Runs with PBEsol in GPAW are used to find the strain along [010] under uniaxial stress at which Mg2PN3 (Cmc2_1) reaches a band gap of 3.65 eV. A deviation of up to 0.01 eV is accepted. Calculations are available only at -2.4, -1.2, 0, +1.2 and +2.4 %.

Run 1 is at −2.4 % and gives 3.74 eV. A value that is too high came from the first run. That run used a setting at the end of the range. The remaining candidates all lie on one side. 0 % comes next. The result is 3.63 eV.

The results at −2.4 % and 0 % bracket the target. A run at −1.2 % lies between them. It yields 3.69 eV. No setting meets the tolerance. The target of 3.65 eV falls between the results for −1.2 % and 0 %. These two settings are neighbours. 0 % comes closest, at 3.63 eV. Linear interpolation puts the target at about −0.4 %.